A crystal with an ionisation energy of 4.63 eV, to within 0.07 eV, is to be found among 14 films with (010) faces. Each candidate is calculated in turn with PBEsol in GPAW 26.7.0. Listed below, for each candidate, is the mean nearest-neighbour distance as obtained in earlier calculations.

```
candidate          crystal structure                               film  mean nearest-neighbour distance (Å)
Ge3Sn2Te3Se2(010)                 Cm                              4.2 Å                                 2.71
Al4SbAs2P(010)                    Cm                              4.1 Å                                 2.39
Ta2O5(010)                      Cmmm                             13.0 Å                                 1.93
Si2Ge2F(010)                       –   13 Å, H-capped, F at the surface                                 2.10
SiGeP2(010)                       Cm                              3.5 Å                                 2.23
SiGe3Br(010)                       –  13 Å, H-capped, Br at the surface                                 2.37
Li2LuBiS4(010)                  C2/m                              3.8 Å                                 2.42
Al3As2P(010)                    Imm2                             17.9 Å                                 2.40
InAlN2(010)                   Pna2_1                             16.6 Å                                 1.94
NaNO2(010)                      Imm2                              8.1 Å                                 1.54
HfSnS3(010)                     Pnma                              7.4 Å                                 2.42
MnZnCdTe3(010)                  Imm2                              8.8 Å                                 2.64
CrCdTe2(010)                     R3m                              4.5 Å                                 2.68
AlGa2InS6(010)                    Cm                              5.5 Å                                 2.27
```

A trend known from earlier results for films with (010) faces was used: a larger mean nearest-neighbour distance mostly goes with a lower ionisation energy.

For the first candidate, Al4SbAs2P(010), a value of 5.60 eV is found. With the result too high, CrCdTe2(010) is taken next, as its mean nearest-neighbour distance of 2.68 Å is larger. It gives 4.18 eV. The straight line through the two latest results indicates a mean nearest-neighbour distance of about 2.59 Å. Among those left, MnZnCdTe3(010), at 2.64 Å, is nearest. It yields 4.73 eV. Outcome of the search: no match found. The interval from 2.64 Å to 2.68 Å in mean nearest-neighbour distance was pointed to by the data and by the selection rule, and no untried candidate is located there. The closest value, 4.73 eV, belongs to MnZnCdTe3(010).